Target mean nearest-neighbour distance in crystals of three elements: candidate search

Which of 15 crystals of three elements has a mean nearest-neighbour distance of 2.3303 Å, within 0.0600 Å? The mean nearest-neighbour distance is calculated with PBE in VASP for one candidate at a time.

Candidates and their known mean atomic mass:

| candidate | structure | mean atomic mass (u) |
|---|---|---|
| AlFeCo2 | Heusler | 50.17 |
| InCuSn2 | P-6m2 | 103.95 |
| Ge2SiN4 | Cc | 32.77 |
| TiCrO3 | R32 | 29.57 |
| CuRhO2 | I4_1/amd | 49.61 |
| Mg2ZnAg3 | R-3m | 72.93 |
| ZrCuN2 | R-3m | 45.70 |
| KNa2Te3 | P-62m | 77.98 |
| NiCu5Sn2 | Pmm2 | 76.73 |
| HfSi2O6 | C222 | 36.74 |
| Cs4IBr3 | Im-3m | 112.28 |
| GeSn2N4 | P2_1/m | 52.30 |
| LaNiAg | P-6m2 | 101.82 |
| MgAg3C | Pm-3m | 71.99 |
| Cu3AuSn4 | P-3m1 | 107.81 |

Among crystals of three elements, a higher mean atomic mass mostly goes with a larger mean nearest-neighbour distance, according to earlier results. The search uses this.

1. First candidate: TiCrO3. Its mean nearest-neighbour distance is 1.9901 Å.
2. The value is too low. ZrCuN2, with a higher mean atomic mass of 45.70 u, comes next and gives 2.2271 Å.
3. From a straight line through the last two points, the target corresponds to a mean atomic mass of about 52.72 u. GeSn2N4, at 52.30 u, comes nearest among those left and yields 1.9499 Å.
4. Against the rule of thumb, GeSn2N4 lies further from the target. So mean atomic mass does not decide alone. The search goes on. Because the last value is too low, the next candidate should have a higher mean atomic mass. MgAg3C, at 71.99 u, is chosen and yields 2.3555 Å.

This crystal is the one sought. Search complete.